Which of 11 crystals of space group Pmmm has a Young's modulus of 225.19 GPa, within 10.00 GPa? The Young's modulus is calculated with PET-OMat-S in UPET 0.3.1, one candidate at a time.

Earlier calculations provide the mean nearest-neighbour distance of every candidate, listed below.

```
candidate    mean nearest-neighbour distance (Å)
CoPdPtW                                    2.692
ErScC4                                     1.884
Ni2AuIr                                    2.576
Cs2Ge2I3Br3                                3.108
NiIrW2                                     2.662
Zr2TaMoB8                                  2.027
AlCo2Pt                                    2.499
CsLaSi4                                    2.733
Fe3Pd4Pt                                   2.680
NbVIr2O8                                   1.996
Sc4AlInIr2                                 2.859
```

Earlier results for crystals of space group Pmmm show that a larger mean nearest-neighbour distance mostly goes with a lower Young's modulus. This guides the choice among the candidates. First candidate: Sc4AlInIr2, giving 110.41 GPa. Since the value is too low, the search moves to a smaller mean nearest-neighbour distance: Ni2AuIr (2.576 Å), giving 204.42 GPa. The last two results, joined by a straight line, reach the target at a mean nearest-neighbour distance of about 2.513 Å. Of the remaining crystals, AlCo2Pt with 2.499 Å is closest. It gives 192.38 GPa. The result for AlCo2Pt goes the wrong way, showing that mean nearest-neighbour distance is not all that counts. The search continues. To bring the value up, NbVIr2O8 with a smaller mean nearest-neighbour distance (1.996 Å) is calculated next: 226.17 GPa. With the result inside the tolerance of the target, this crystal is the one sought. The search took four runs.